Goal for InTe (P6_3/mmc): find the strain along [11-20] under uniaxial stress that gives a minimum direct gap of 0.78 eV, to within 0.01 eV. Runs are done in GPAW at the HSE06@PBE level. Geometries come from an earlier relaxation with PBE+D3(BJ). Runs can be done only at -0.8, 0, +0.8 and +1.6 %.

The first setting tried is 0 %, which gives 0.84 eV.

Too high so far, and one run does not show which way to go. A second run at -0.8 % gives 0.89 eV.

A straight line through the last two runs reaches the target at about +0.96 %. The nearest available setting is +0.8 %, which gives 0.78 eV.

This meets the target of 0.78 eV. Search ends.